### Finding the share of Te replaced by As that sets the lattice parameter a of Sb2Te3 (R-3m)

We look for the share of Te replaced by As at which Sb2Te3 (R-3m) has a lattice parameter a of 4.256 Å. A deviation of up to 0.003 Å is accepted. Each run is a PET-MAD-S 1.6+D3(BJ) calculation with UPET. Runs are only possible at 0, 4.76, 8.33 and 16.67 %.

The search begins at 8.33 %, with a result of 4.237 Å. We are below the target. With one point the direction is unclear, so the next run is at 4.76 %. It yields 4.246 Å. A straight line through the last two points hits the target near 0.8 %. Running at 0 %, the closest setting, gives 4.255 Å. This value is close enough to the target of 4.256 Å. The search took three runs.